Picking from crystals of space group C2 the crystal closest to a target band gap

Which of these 8 crystals of space group C2 has a band gap of 2.066 eV, within 0.100 eV? We find out by calculating one candidate after another with LDA in VASP.

Earlier calculations give the volume per atom for each candidate, as follows.

| candidate | volume per atom (Å³) |
|---|---|
| CO2 | 8.988 |
| Nb4AsP3 | 15.736 |
| BiSbTe3 | 31.384 |
| V2CdHgO7 | 13.793 |
| LaScTa2O8 | 11.929 |
| V2CdCuO7 | 12.197 |
| SiGe3O8 | 13.774 |
| Al2Cu2Se3S | 19.957 |

Earlier results for crystals of space group C2 show that those with a larger volume per atom mostly have a smaller band gap. That guides the choice here.

First candidate: Nb4AsP3. Its band gap comes out at 0.000 eV.

Since that is too low, we pick a crystal with a smaller volume per atom, namely CO2 at 8.988 Å³. It gives 7.607 eV.

On a straight line through the last two points, the target needs a volume per atom of roughly 13.903 Å³. Nearest among those left: V2CdHgO7, at 13.793 Å³. It gives 1.879 eV.

A linear estimate puts the required volume per atom at about 13.636 Å³. Among the remaining crystals SiGe3O8, at 13.774 Å³, is nearest. Its result is 3.502 eV.

After four runs, the search ends without a match. The rule behind the search, together with the results, puts the volume per atom of the wanted crystal between 13.774 Å³ and 13.793 Å³, and no candidate we have not yet tried lies in that interval. The nearest result was for V2CdHgO7, with 1.879 eV.